**Tuning the mean nearest-neighbour distance of BP (zinc blende) by strain along [110] under uniaxial stress**

Using GPAW with PBE, we search for the strain along [110] under uniaxial stress giving BP (zinc blende) a mean nearest-neighbour distance of 1.9519 Å, within 0.0010 Å. Runs can only be done at -3, -2, -1 and 0 %.

Starting at 0 %, the calculation yields 1.9699 Å. The value so far is too high. Since stretching a crystal usually moves its atoms apart, the next run uses -2 %, which gives 1.9514 Å.

The target of 1.9519 Å is thus met within the tolerance after two runs. Between the runs, an interpolation puts exactly 1.9519 Å at about -1.95 %.